Using VASP with PBE, runs for CsTlF3 (Fm-3m) at different values of biaxial strain in the (110) plane are made until the band gap comes within 0.004 eV of 2.141 eV. Only -1.6, -0.8, 0, +0.8 and +1.6 % are available as settings for the runs.

Starting point 0 % yields 2.131 eV. That is too low, and one run does not show which way to move, so a second run goes at +0.8 %. It gives 2.142 eV. Close enough to 2.141 eV. Done after two runs.